### Among crystals that contain lithium: finding a crystal with a given Fermi velocity

The question was which of 14 crystals that contain lithium had a Fermi velocity of 4.9 ×10⁵ m/s, within 0.3 ×10⁵ m/s. We calculated the Fermi velocity one candidate at a time, with LAK in VASP.

Each candidate came with a known mean atomic mass, shown below.

| candidate | structure | mean atomic mass (u) |
|---|---|---|
| Li2AlPd | F-43m | 37 |
| LiMg2Tl | Heusler | 65 |
| LiMg2Ga | Heusler | 31 |
| Li2AuSn | F-43m | 82 |
| Li3Si | Cu3Au type | 12 |
| LiBi | P4/mmm | 108 |
| LiVO2 | P4/mmm | 22 |
| Li2AuGe | F-43m | 71 |
| LiNi | CsCl type | 33 |
| Li2AlAg | F-43m | 37 |
| LiMg2Zn | Heusler | 30 |
| Li2GaIr | F-43m | 69 |
| LiNiO2 | P4/mmm | 24 |
| LiTiO2 | P4/mmm | 22 |

Among crystals that contain lithium, a higher mean atomic mass had mostly gone with a higher Fermi velocity in earlier results. We used this to choose.

Li2AuSn was calculated first. The Fermi velocity was 10.9 ×10⁵ m/s. The result was above the target. We chose LiNiO2, whose mean atomic mass was lower at 24 u. It gave 3.9 ×10⁵ m/s. This was too low. We picked LiNi, with a higher mean atomic mass of 33 u. The result was 4.8 ×10⁵ m/s. This was the one. It met the target of 4.9 ×10⁵ m/s, and the search ended after three runs.